This page tracks a search: what share of Si replaced by Ge brings the shear modulus of MnFe2Si (Heusler) to 104.60 GPa, to within 2.00 GPa? The calculations use PET-OMat-S in UPET 0.3.1. The workflow accepts only 0, 33.3, 66.7 and 100 % as settings, so the answer has to come from this list.

Our first run uses 33.3 % and returns 118.12 GPa. The value is too high. With only one run we cannot tell the direction, so a second run at 66.7 % follows and gives 108.56 GPa. Since the last step helps but is too small, we go on to 100 % and obtain 101.01 GPa. The search ends without a match. The neighbouring settings 66.7 % and 100 % bracket 104.60 GPa, yet both results miss the tolerance. 100 % comes closest at 101.01 GPa, and linear interpolation between the two puts the target at about 84 %.